Matching a desired volume per atom across crystals that contain molybdenum

The aim is to identify one of 12 crystals that contain molybdenum with a volume per atom of 15.186 Å³, accurate to 0.200 Å³, and r2SCAN calculations in VASP are carried out candidate by candidate.

Listed below is the known mean atomic mass of each candidate crystal.

| candidate | structure | mean atomic mass (u) |
|---|---|---|
| NbMo | CsCl type | 94 |
| ZrHfMo2N4 | Pmm2 | 65 |
| NiRu2Mo | P-6m2 | 89 |
| MoC | rock salt | 54 |
| RhIrMo6 | Pm-3 | 109 |
| VMoGe4 | Cmmm | 73 |
| AlMo3 | Pm-3n | 79 |
| AlMo4C3 | P6_3/mmc | 56 |
| TiTaMo2 | Heusler | 105 |
| Ti3MoSi4 | Pmmm | 44 |
| VMoO5 | P4/n | 32 |
| Hf2Nb2Mo2C5 | Cm | 72 |

Since earlier results for crystals that contain molybdenum show that those with a higher mean atomic mass mostly have a larger volume per atom, the mean atomic mass of each candidate offered a guide to where its volume per atom would lie. VMoO5 is taken as the first candidate and yields 13.171 Å³. The value lies below the target, which points to a candidate whose mean atomic mass is higher. For MoC, with 54 u, the result is 10.371 Å³. Against expectation, MoC takes the search further from the target, showing that the mean atomic mass does not account for everything. Because the last value is too low, RhIrMo6 is chosen next for its higher mean atomic mass of 109 u, yielding 15.321 Å³. This value matches the target of 15.186 Å³ within the tolerance, so this crystal is the one sought.